The question addressed is which of 10 crystals of four elements reaches a minimum direct gap of 3.1 eV, within 0.1 eV. The minimum direct gap is obtained candidate by candidate from PBE calculations in GPAW. The crystal structures used in these calculations had previously been relaxed with PBEsol. The following table gives the known mean atomic mass for every candidate.

```
candidate           mean atomic mass (u)
GaInBi2O6 (R3)                        70
LuAl2GaO6 (Cm)                        39
Zr2HfTiO8 (Immm)                      45
AlGaIn2S6 (P1)                        52
Sr2TiSnO6 (I4/m)                      44
RbSr2AsI2 (P-6m2)                     98
AlGaInSb3 (Cm)                        96
KHf2BiO6 (Amm2)                       70
NaScHf2O6 (Pmm2)                      52
CsNaPb2I6 (P4/mmm)                   133
```

The choice of candidates is guided by earlier results for crystals of four elements, in which a higher mean atomic mass mostly accompanies a smaller minimum direct gap. Starting with LuAl2GaO6, one obtains a minimum direct gap of 3.3 eV. The value is above the target. A higher mean atomic mass is therefore sought, and Sr2TiSnO6 (44 u) is calculated next, giving 3.1 eV. This crystal therefore meets the target of 3.1 eV, and the search concludes after two runs.